### Pressure required for a target lattice parameter b in NaIn2AgS4 (C2/m)

At which pressure does the lattice parameter b of NaIn2AgS4 (C2/m) come to 3.7134 Å, within 0.0020 Å? Calculations with PET-MAD-S 1.6+D3(BJ) in UPET are used to answer this. Results can be obtained for 0, 1, 2 and 3 GPa, and for no setting in between or beyond.

The initial run is at 0 GPa. It gives 3.7623 Å. The last result is too high. Given that pressure usually shortens the lattice parameters, the search moves to 2 GPa. This setting yields 3.7295 Å. The last two runs define a straight line that meets the target at about 3.0 GPa. Running at the nearest available setting, 3 GPa, gives 3.7145 Å. This meets the target: at 3 GPa, the result is 3.7145 Å, after three runs in total.